Using PBE in the unnamed plane-wave code, candidates from 10 crystals that contain aluminium are calculated one after the other until one has an effective hole mass within 0.09 mₑ of 2.42 mₑ. Known band gaps of the candidates, taken from earlier calculations:

```
candidate    structure  band gap (eV)
AlInO3            R-3c          2.002
LuAl3O6             R3          4.885
YAlP2             P3m1          1.343
Al3GaSe6            R3          0.420
Al2Ga3InP6          P1          1.627
Al3As2P          I-4m2          1.498
Al5InAs5P           Cm          1.489
AlGa3In4O12         R3          1.740
Sc3AlGaN5         Imm2          0.878
ScAlGaBiO6          R3          3.072
```

Within crystals that contain aluminium, earlier results mostly pair a larger band gap with a larger effective hole mass. The selection follows this.

First candidate: AlInO3, with an effective hole mass of 1.83 mₑ. Since this falls short, a candidate with a larger band gap is chosen: ScAlGaBiO6 (3.072 eV), which returns 1.88 mₑ. Too low. Next is LuAl3O6, which has a larger band gap (4.885 eV), giving 2.41 mₑ. Close enough to 2.42 mₑ. This crystal is the one, found after three runs.